# Tuning the maximum atomic spin moment of ZnFeAsCl (Cm) through the biaxial strain in the (001) plane

At which biaxial strain in the (001) plane does the maximum atomic spin moment of ZnFeAsCl (Cm) reach 3.143 μB, within 0.005 μB? Calculations with PBE+D3(BJ) in VASP are used to find out. Calculations are available only at -2.4, -1.2, 0, +1.2 and +2.4 %.

The first run, at +1.2 %, gives 3.168 μB. The value is above the target, but the direction of change is not yet known. At +2.4 %, a second run gives 3.186 μB. The last two runs, joined by a straight line, meet the target near -0.5 %. Of the available settings, 0 % is closest. It gives 3.144 μB. This meets the tolerance. The search is complete.